**Number of layers required for a chosen minimum direct gap in SnO (P4/nmm)**

We looked for the number of layers that brings the minimum direct gap of SnO (P4/nmm) to 1.778 eV (tolerance 0.070 eV), calculating with PBE+D3(BJ) in GPAW. Calculations can only be run at the following settings: 1, 2, 3 and 5 layers.

A first calculation at 3 layers yields 1.926 eV. The value is above the target. With only one point the direction is unclear, so a second run at 5 layers was made, giving 1.748 eV. Close enough to 1.778 eV, so the search is complete.